We ask which of 8 crystals that contain selenium has an elastic constant C33 of 125.4 GPa, within 7.0 GPa. The elastic constant C33 is calculated with SevenNet-0 in SevenNet, one candidate at a time.

The volume per atom of every candidate is already known from earlier calculations and is collected below.

```
candidate   structure  volume per atom (Å³)
Mn5HgSe2S4       P3m1                 24.46
MgZn5Se3S3       P3m1                 22.39
Zn6SeSO4        P-3m1                 12.29
CaOsSeO2       P4/mmm                 16.14
MgCd5Se3S3       P3m1                 27.55
AlAuSe2      P6_3/mmc                 24.03
Hg6Te3SeS2       P31m                 32.63
Cd8Te4SeS3       P3m1                 31.60
```

Earlier results give a useful pointer here: among crystals that contain selenium, those with a larger volume per atom tend, in most cases, to have a lower elastic constant C33. Starting with MgZn5Se3S3, we obtain an elastic constant C33 of 104.4 GPa. This is too low, so a crystal with a smaller volume per atom is chosen next: CaOsSeO2, with a volume per atom of 16.14 Å³. It gives 123.8 GPa. That crystal meets the target within the tolerance, so the search concludes here, having taken two runs.